The question is at which pressure the band gap of MgCdSn2O6 (R3) reaches 1.724 eV, within 0.020 eV. Calculations with PBE in VASP answer it. The set of accessible settings is limited to 0, 4, 8 and 16 GPa.

At 16 GPa, the first run gives 2.043 eV. Step one took the extreme setting. The value came out too high. This leaves settings on a single side. 8 GPa is chosen next. The result is 1.845 eV. The last two results define a straight line. It meets the target near 3.1 GPa. The next run is at 4 GPa, the nearest available setting, and gives 1.729 eV. The tolerance is met. The search concludes with three runs in total.

The table below lists all runs described above, in the order in which they were made.

| pressure (GPa) | band gap (eV) |
|---|---|
| 16 | 2.043 |
| 8 | 1.845 |
| 4 | 1.729 |